The task: find one of 11 crystals that contain molybdenum whose density is 7.7 g/cm³, within 0.3 g/cm³. We calculate candidates one by one with MS2 in GPAW 26.7.0.

Each candidate comes with a known mean atomic mass, listed below.

```
candidate         mean atomic mass (u)
TaMo (CsCl type)                   138
WMo2 (I4/mmm)                      125
MoSi2 (I4/mmm)                      51
TiMo (CsCl type)                    72
MoP (WC type)                       63
MoN (WC type)                       55
NbMo (CsCl type)                    94
HfMo (CsCl type)                   137
MoP (NiAs type)                     63
WMo (CsCl type)                    140
Mo3Si (Fm-3m)                       79
```

For crystals that contain molybdenum, earlier results link the two properties: when the mean atomic mass is higher, the density is mostly higher. We choose candidates with this in mind. The first candidate is MoP (NiAs type). Its density comes out as 7.3 g/cm³. The result lies below the target. The next candidate needs a higher mean atomic mass. We take TiMo (72 u) and get 7.6 g/cm³. This is the crystal we are looking for, so the search ends.